At what biaxial strain in the (0001) plane does the mean nearest-neighbour distance of B (R-3m) come to 1.707 Å within 0.001 Å? I determined this with r2SCAN+rVV10 calculations in VASP. The available runs cover -3, -2, -1 and 0 % and nothing in between.

My first calculation is at 0 %. It gives 1.720 Å. At this point the value was too high, and it is known that stretching a crystal usually moves its atoms apart. Following that, I tried −2 %, which gave 1.707 Å. This result meets the target within the tolerance, and two runs were enough.